**A search over crystals of space group P-4m2 that contain carbon for a given density**

The question here is which of 12 crystals of space group P-4m2 that contain carbon has a density of 6.154 g/cm³, within 0.100 g/cm³. The density is calculated with PET-MAD-S 1.6 in UPET, one candidate at a time.

Here are the candidates with their mean atomic masses, which are known in advance:

| candidate | mean atomic mass (u) |
|---|---|
| HfSiC2 | 57.6 |
| GeSnC2 | 53.8 |
| GeSn2C | 80.5 |
| Ca3Hf3Ge2C2 | 82.5 |
| SiGe2C | 46.3 |
| TaSiC2 | 58.3 |
| Sr3Zr3Sn2C2 | 79.8 |
| La3Sc3In2C2 | 80.5 |
| Ca3Hf3Sn2C2 | 91.7 |
| SnC3 | 38.7 |
| GeSiC2 | 31.2 |
| HfTaC2 | 95.9 |

Among crystals of space group P-4m2 that contain carbon, a higher mean atomic mass has mostly gone with a higher density in earlier results. That helped decide which candidate to try. The first calculation, for Ca3Hf3Sn2C2, gave 7.382 g/cm³. The result lies above the target. The next candidate was Sr3Zr3Sn2C2, with a lower mean atomic mass of 79.8 u, and it gave 5.631 g/cm³. The linear estimate from the last two results is a mean atomic mass of about 83.4 u. The remaining candidate nearest to that is Ca3Hf3Ge2C2, at 82.5 u, and it gave 7.026 g/cm³. That is too high, so the next candidate has a lower mean atomic mass: GeSn2C, with 80.5 u. It gave 6.144 g/cm³. That matches the target of 6.154 g/cm³ within the tolerance, so this is the crystal I was looking for. It took four runs to find it.